# Target minimum direct gap within crystals of space group Cm

The search covers 12 crystals of space group Cm. Its aim is a minimum direct gap of 1.529 eV, within 0.100 eV. Each step is one calculation with PW91 in GPAW. The structures used here come from an earlier relaxation with PBEsol. For each candidate, the mean atomic mass is known in advance:

```
candidate,mean atomic mass (u)
ZnCd3HgTe5,124.1
ZrHfW2N4O4,63.1
Ga5InAs6,76.1
Ta2BiPSe4O4,81.8
Hg3PbTe2Se2,152.8
YSc2In3N6,50.6
SrHfTa2O8,63.0
Sc2SiGeO7,27.5
Sc3InO6,34.6
In2SiGeO7,40.2
Ta2BiPTe4O4,98.0
MgSiO3,20.1
```

The choice of candidate follows a rule for crystals of space group Cm. In earlier results, a higher mean atomic mass mostly came with a smaller minimum direct gap.

1. For In2SiGeO7, the first candidate, the minimum direct gap is 2.577 eV.
2. The target is lower. Hence ZrHfW2N4O4 is tried, whose mean atomic mass is higher at 63.1 u. Its value is 1.509 eV.

This crystal meets the target of 1.529 eV. The search ends here.